The search covers 10 crystals that contain tellurium. The target is an effective hole mass of 1.802 mₑ with a tolerance of 0.020 mₑ, and each candidate is calculated singly with PBE in VASP 6.6.1. The crystal structures were relaxed beforehand with PBEsol. Previous calculations have determined the minimum direct gap of all candidates. The table gives these results.

```
candidate          minimum direct gap (eV)
Pb5Te2S3 (R-3m)                        0.4
ZnTe (P6_3mc)                          1.4
Ge5Te4S (Cm)                           0.5
ZnCdHgTe3 (Imm2)                       0.3
Zn4TeSe2S (Pm)                         0.8
AlInTeC (R3m)                          0.5
Zn3PbTe4 (P6_3mc)                      1.1
Zn4TeSe2S (Pmm2)                       1.2
Na2TeO3 (Pma2)                         3.2
Mg2CdHgTe4 (Cm)                        1.0
```

Earlier work on crystals that contain tellurium links the minimum direct gap to the effective hole mass. Where the minimum direct gap is larger, the effective hole mass is mostly larger as well. This guides the selection. The first candidate is Zn3PbTe4. Its effective hole mass comes out as 0.555 mₑ. The value falls short of the target, so the search moves to a larger minimum direct gap. The next candidate, Na2TeO3, has 3.2 eV. It yields 1.797 mₑ. This crystal meets the target of 1.802 mₑ within the tolerance. Two runs were needed in total.